We determine the biaxial strain in the (0001) plane at which SiGe2Pb (P3m1) has a mean nearest-neighbour distance of 2.5274 Å. The tolerance is 0.0010 Å. Calculations use PBE as implemented in GPAW. Calculations are available only at -1.5, -0.75, 0, +0.75 and +1.5 %.

We start at 0 %. This gives 2.5205 Å.

The current result is too low. It is known that stretching a crystal usually moves its atoms apart. This points to +0.75 %, which yields 2.5275 Å. This agrees with the target within the tolerance, and the search ends.